# Locating a desired density among crystals that contain nickel

We sought, among 11 crystals that contain nickel, one with a density of 8.67 g/cm³, within 0.20 g/cm³. The density was calculated for one candidate at a time, using PET-OMAD-S in UPET 0.3.1.

The mean atomic mass of each candidate is already known and listed below.

| candidate | structure | mean atomic mass (u) |
|---|---|---|
| BaNiS3 | P6_3/mmc | 58.44 |
| NiRu2Mo | P-6m2 | 89.20 |
| TiNiSn | half-Heusler | 75.09 |
| Ni2PdRuSi4 | Pm | 54.65 |
| Co4NiSi10 | R-3m | 38.35 |
| Hf3TiNi4Sn4 | P-43m | 107.75 |
| NiSi | Pnma | 43.39 |
| NiCu4Ag2Pt | P4/mmm | 90.46 |
| ScNiSb | half-Heusler | 75.14 |
| TiNi | CsCl type | 53.28 |
| NiGe | CsCl type | 65.66 |

In earlier results for crystals that contain nickel, those with a higher mean atomic mass were mostly found to have a higher density, and the candidates were selected accordingly.

Starting with NiSi, we obtain a density of 6.09 g/cm³. Being too low, the value calls for a higher mean atomic mass. For NiGe, with 65.66 u, the result is 8.62 g/cm³. This crystal is therefore the one sought, and the search ended after two runs.